**Search over share of Zr replaced by Hf for a chosen distance to the site's neighbours of Zr (hcp)**

The aim is to find the share of Zr replaced by Hf that brings the distance to the site's neighbours of Zr (hcp) to 3.2108 Å, with a tolerance of 0.0006 Å. Runs were done with PBE in VASP. It should be kept in mind that calculations are possible at 0, 2.78, 4.17 and 6.25 % and at no other settings.

A first calculation was made at 4.17 %, giving 3.1995 Å. As the result is too low and the direction is not yet clear from one point, 0 % was tried as well. This gives 3.2112 Å. The result is close enough to the target of 3.2108 Å, and two runs were needed in total.